The aim is to establish, by EAM calculations in LAMMPS, the strain along [110] under uniaxial stress at which the volume per atom of Al10CuPt4 (I4/mmm) equals 16.895 Å³ to within 0.004 Å³. For this study, calculations are possible at -2.4, -1.2, 0, +1.2 and +2.4 % and at no other setting.

A first calculation at 0 % yields 16.925 Å³. The value so far is too high. Since stretching a crystal usually gives it more volume, the next setting is −1.2 %, on the side this indicates. It gives 16.906 Å³. A straight line through the last two runs suggests −1.9 %. The nearest setting that can be used is −2.4 %, giving 16.897 Å³. That lies within tolerance, and no further runs are needed.